Calculations with WC, run in SIESTA, are used to find the share of Re replaced by Os at which Re (hcp) has a density of states near the Fermi level of 0.86 states/eV per atom to within 0.01 states/eV per atom. Each structure had first been relaxed with r2SCAN. The choice of setting is confined to 0, 12.5, 50 and 87.5 %.

The first run, at 50 %, gives 0.67 states/eV per atom. Too low, but a single run cannot show which way to go. A second run at 0 % gives 0.86 states/eV per atom. That meets the target of 0.86 states/eV per atom within the tolerance, and the search stops after two runs.